## Choosing from crystals that contain germanium on the basis of band gap

Which of 11 crystals that contain germanium has a band gap of 2.636 eV, within 0.100 eV? The band gap is calculated for one candidate at a time with PBEsol in ABINIT. Earlier calculations give the formation energy of every candidate, as set out in the following table.

```
candidate       structure  formation energy (eV/atom)
MgTiAu2Ge2            R3m                       -0.37
HfSiGeSnO8           Imm2                       -2.35
Si3GeC4              Amm2                       -0.11
HfSi2GeO8            Cmm2                       -2.61
TiPtGe       half-Heusler                       -0.91
Cu2GeS3              Imm2                       -0.37
GeO2                Fd-3m                       -1.52
ZrSi3GeSnN8           R3m                       -0.71
Si3GeO8              Pmmm                       -2.51
Ti3MoSi3Ge             Pm                       -0.48
ScTaGeO             P-6m2                       -1.17
```

Earlier results for crystals that contain germanium show that those with a higher formation energy mostly have a smaller band gap. This guides the choice of candidate.

1. For ScTaGeO, the first candidate, the band gap comes out at 0.000 eV.
2. The value lies below the target, so HfSi2GeO8, whose formation energy of -2.61 eV/atom is lower, is calculated next, giving 2.647 eV.

That result is within the tolerance, and this crystal is therefore the one sought.